This search goes through 12 crystals of space group Cmce to find a volume per atom of 12.8 Å³ within 0.8 Å³. The calculations use PET-OMat-S in UPET 0.3.1, one candidate at a time.

The mean atomic mass of each candidate is already known and is listed below.

```
candidate    mean atomic mass (u)
WBi2O6                       77.5
AlIn3P4                      61.9
Bi                          209.0
La2Ni3                       90.8
LaBi2                       185.6
Ca2RuO4                      35.0
La2Co3                       90.9
Ga                           69.7
CoSi2                        38.4
LaSb2                       127.5
Rb2CuBr2Cl2                  66.5
SrVP2                        50.1
```

For crystals of space group Cmce, earlier results link the mean atomic mass to the volume per atom. Those with a higher mean atomic mass mostly have a larger volume per atom. The search makes use of this trend.

For Ga, the first candidate, the volume per atom is 20.3 Å³.

Since the value is too high, Ca2RuO4 is taken next for its lower mean atomic mass of 35.0 u. The result is 12.7 Å³.

This crystal meets the target within the tolerance. The search is complete.